### InP (zinc blende): adjusting the biaxial strain in the (111) plane to reach a given minimum direct gap

Using FLEUR MaX-R8.1 and PBE, we look for the biaxial strain in the (111) plane at which the calculated minimum direct gap of InP (zinc blende) equals 0.656 eV, allowing a deviation of 0.010 eV. All calculations start from structures that were relaxed with PBEsol in a previous step. Only -0.75, 0, +0.75 and +1.5 % are available as settings for the runs, and any answer must be chosen from among them.

As a starting point we take -0.75 %, and the result is 0.682 eV. Since the first run already sat at an end of the range and came out too high, the search can only move the other way. 0 % gives 0.656 eV. This result is within the tolerance, which completes the search.